Finding the share of Sb replaced by P that gives ZnSnSb2 (I-42d) the wanted density

We look for the share of Sb replaced by P at which ZnSnSb2 (I-42d) has a density of 5.7 g/cm³, within 0.1 g/cm³, and run PBEsol calculations in VASP to find it. We can run the calculations only at 0, 25, 50, 87.5 and 100 %.

We start at 100 % and get 4.6 g/cm³.

Our first run sits at an extreme setting, and its value comes out too low. Only settings on one side remain, so we try 50 % next, which gives 5.3 g/cm³.

From the last two runs, a linear estimate gives about 21 %. The nearest setting we can use is 25 %, and it gives 5.5 g/cm³.

The last step goes the right way but not far enough, so we continue to 0 %. It gives 5.7 g/cm³.

This lies within the tolerance, so the search stops here after four runs.